Which of 13 crystals of three elements has a band gap of 1.109 eV, within 0.200 eV? To answer this, the band gap was calculated for one candidate at a time with DD-r2SCANH in VASP. Prior to computing the properties, each structure was relaxed with HSE06.

The mean atomic mass is already known for every candidate and is listed below.

```
candidate,structure,mean atomic mass (u)
KTaO3,Cmmm,54
RbCdF3,cubic perovskite,51
YBiO3,P3m1,69
Mg3CdSe4,P-43m,63
LiGaO2,R-3m,27
ZnSiP2,I-42d,39
CaSiO3,cubic perovskite,23
RbPbBr3,cubic perovskite,106
CsPbBr3,cubic perovskite,116
SrSnO3,cubic perovskite,51
SrTiO3,cubic perovskite,37
AlAuTe2,I-42d,120
Sn2SeS3,R-3m,69
```

Since, for crystals of three elements, a higher mean atomic mass has mostly been found together with a smaller band gap, this trend served as a guide for the choice. To begin, SrSnO3 is taken, giving a band gap of 4.295 eV. The value lies above the target. The search therefore moves to RbPbBr3, whose mean atomic mass of 106 u is higher, and obtains 3.172 eV. Too high. A crystal with a higher mean atomic mass is chosen, AlAuTe2 (120 u), and gives 1.202 eV. Because this result lies within the tolerance, this crystal is the one sought, identified after three runs.